Finding a crystal with a set effective electron mass among crystals of four elements

Using PBE in CP2K 2026.2, calculate the effective electron mass of 12 crystals of four elements one by one until one comes to 0.50 mₑ within 0.03 mₑ.

From previous calculations, the minimum direct gap of each candidate is as follows.

| candidate | minimum direct gap (eV) |
|---|---|
| CdPbTeSe (P3m1) | 1.002 |
| AlIn2AsP2 (I-4m2) | 0.648 |
| MgZn2Ge3O6 (P3m1) | 0.512 |
| CdPb3Te2Se2 (R3m) | 0.685 |
| Zr2HfSiO8 (C222) | 3.350 |
| BaSrTi2O6 (P4mm) | 2.362 |
| ScTaSi2O8 (I-4m2) | 3.815 |
| CaHf2SnO6 (Amm2) | 3.071 |
| Ga2B3As2N3 (Cm) | 0.905 |
| Sr2ZrHfO6 (P4/mmm) | 3.774 |
| ScTaAl2O7 (Cmmm) | 2.217 |
| YSc2InN4 (P2/m) | 0.804 |

In earlier results for crystals of four elements, a larger effective electron mass was mostly found together with a larger minimum direct gap. This steers the choice. For CdPb3Te2Se2, taken first, the calculated effective electron mass is 0.18 mₑ. Too low, so next a crystal with a larger minimum direct gap: ScTaAl2O7 (minimum direct gap 2.217 eV), which gives 0.50 mₑ. This is the crystal sought (target 0.50 mₑ). Search stopped after two runs.